The question addressed was at which share of As replaced by P the bulk modulus of AlAs (zinc blende) attains 84.7 GPa, within 0.8 GPa. It was answered by PBEsol calculations performed with VASP. No runs can be carried out except at 0, 25, 50, 75 and 100 %.

The starting point was 75 %, for which 83.1 GPa was found. The first value lies below the target. To establish which way to proceed, a second run was carried out at 25 %. The result was 75.8 GPa.

As the last step was in the wrong direction, 100 %, on the other side, was tried next. The result was 86.9 GPa. No setting is found that meets the tolerance. The results for the neighbouring settings 75 % and 100 % enclose the target of 84.7 GPa without reaching it closely enough. The best result, 83.1 GPa, is recorded for 75 %. Linear interpolation gives about 86 % as the point where the target would be met.